A survey of crystals that contain rubidium for a chosen volume per atom

The task is to find, among 9 crystals that contain rubidium, a crystal with a volume per atom of 25.6 Å³, give or take 0.3 Å³. Calculations with PBE+U, carried out in VASP 6.6.1, are made for one candidate after another.

For each candidate, the mean atomic mass is known in advance, as shown in the following table.

```
candidate    structure  mean atomic mass (u)
RbBe3NiF9        P-6c2                    24
Rb3V2F9       P6_3/mmc                    38
Rb4CdCo3F12         P1                    43
RbNb2NiO7       Pmc2_1                    40
RbVReO6           Ima2                    47
Cs4Rb2Fe2O5       C2/m                    69
RbNa2Co2F7        Fmmm                    32
Rb2NaFeF5       P4/mbm                    38
Rb4KFe3O6        I-42d                    46
```

Since earlier results for crystals that contain rubidium show that a higher mean atomic mass mostly goes with a larger volume per atom, the mean atomic mass of each candidate serves as a guide in choosing which one to try.

1. For the first candidate, Rb3V2F9, the volume per atom is found to be 17.8 Å³.
2. Being below the target, the result points toward a higher mean atomic mass, so we calculate Cs4Rb2Fe2O5 (69 u) and find 25.6 Å³.

With that, the search is over, since this crystal matches the target within the tolerance after two runs.